### Finding the share of W replaced by Re at which NbVW2 (P2/m) reaches a target lattice parameter a

At which share of W replaced by Re does the lattice parameter a of NbVW2 (P2/m) come to 5.1949 Å, within 0.0010 Å? This was determined from PET-OMAD-S calculations in UPET. Within this study, runs can be made at 0, 6.25, 12.5 and 25 % and at no other setting.

Our initial setting of 25 % gives 5.1787 Å.
12.5 % was tried next, because the first run, made at the end of the range of settings, gave a value that was too low and left candidates on one side only. It gave 5.1891 Å.
Linear estimation from the last two results places the target near 5.5 %, so we ran 6.25 %, which yields 5.1945 Å.
Since this result is within the tolerance, no further runs were needed. In total, the search took three runs.